# Which thickness of a hydrogen-capped film with (111) faces gives the wanted minimum direct gap for Ge (diamond)

The minimum direct gap of Ge (diamond) should come to 0.602 eV, within 0.020 eV. I searched for the thickness of a hydrogen-capped film with (111) faces that does this, using r2SCAN in GPAW 26.7.0. Before these runs, the structures were relaxed with a different method, PBEsol. Keep in mind that the settings are limited to 6.6, 9.9, 13.1 and 16.4 Å.

At 6.6 Å, the result was 0.993 eV.
My first run was at an end of the range. The value came out too high. That leaves settings on one side only, so I moved to 13.1 Å. It gives 0.657 eV.
The value moved the right way but didn't get there. So I pushed on to 16.4 Å, which gave 0.592 eV.
This lies within the tolerance of the target. The search took three runs.